This section asks which of 9 crystals that contain hafnium reaches a formation energy of -3.003 eV/atom, to within 0.100 eV/atom. Candidates are calculated one by one with PBEsol in CP2K 2026.2.

For all candidates, the mean atomic mass is known in advance. It is listed in the following table.

```
candidate,mean atomic mass (u)
Zr2HfTiN2 (Pm),73
Hf2N2O (I4/mmm),80
SrHfAl2O6 (P4/mmm),42
HfSiO4 (F-43m),45
HfSi3Ge2C2 (R3m),54
ZrHf2SiO8 (Pmm2),50
ZrHf (WC type),135
Hf2TiP2O (I4/mmm),80
HfTi2CN2 (P-3m1),52
```

Among crystals that contain hafnium, a higher mean atomic mass mostly goes with a higher formation energy, as earlier results show. The search uses this to choose the next candidate.

Zr2HfTiN2 is calculated first. The result is -1.426 eV/atom. The result is above the target. The next candidate, SrHfAl2O6, has a lower mean atomic mass of 42 u and gives -3.027 eV/atom. The result meets the target of -3.003 eV/atom within the tolerance. This crystal is the one sought, and the search ends after two runs.